Among 14 films with (100) faces that contain antimony, a crystal with a work function within 0.03 eV of 4.19 eV is sought. Each candidate is calculated in turn with PBE, using GPAW. The table below lists the mean nearest-neighbour distance of each candidate from earlier calculations.

| candidate | crystal structure | film | mean nearest-neighbour distance (Å) |
|---|---|---|---|
| Rh3Ge2Sb(100) | – | 9 Å, Sb at the surface | 2.520 |
| Ga5Sb2As3(100) | C2 | 4.7 Å | 2.591 |
| CoSbS(100) | Pmn2_1 | 9.1 Å | 2.268 |
| SnSb(100) | – | 12 Å, Sb at the surface | 2.960 |
| In2BiSb(100) | – | 10 Å, Sb at the surface | 3.094 |
| Cu2Sb(100) | P4/nmm | 10.1 Å | 2.571 |
| Ga3SbS4(100) | I4/mmm | 5.5 Å | 2.523 |
| Al5Bi2Sb3(100) | – | 14 Å, Bi at the surface | 2.864 |
| GaSb(100) | I-4m2 | 13.9 Å | 2.840 |
| LuZrSb(100) | I4/mmm | 8.5 Å | 3.045 |
| AlSb(100) | I-4m2 | 5.5 Å | 2.903 |
| Al5Sb3As2(100) | – | 14 Å, As at the surface | 2.709 |
| NaZnSb(100) | P4/nmm | 11.2 Å | 2.863 |
| Al5Sb3P2(100) | – | 14 Å, P at the surface | 2.648 |

For films with (100) faces that contain antimony, earlier results indicate that the work function is mostly smaller where the mean nearest-neighbour distance is larger. The choice of candidates follows this.

For the first candidate, AlSb(100), the work function comes out as 4.13 eV.

This lies below the target. With its smaller mean nearest-neighbour distance of 2.863 Å, NaZnSb(100) is calculated next and gives 3.62 eV.

Contrary to the rule of thumb, NaZnSb(100) lies further from the target. The mean nearest-neighbour distance alone does not decide the result, and the search goes on. Being below the target, this calls for a smaller mean nearest-neighbour distance. Rh3Ge2Sb(100), at 2.520 Å, gives 4.43 eV.

A linear estimate from the last two results places the target near a mean nearest-neighbour distance of 2.622 Å. The closest remaining candidate is Al5Sb3P2(100), at 2.648 Å, with 4.36 eV.

This lies above the target. With its larger mean nearest-neighbour distance of 2.840 Å, GaSb(100) is calculated next and gives 4.20 eV.

This result lies within the tolerance, so this crystal is the one looked for.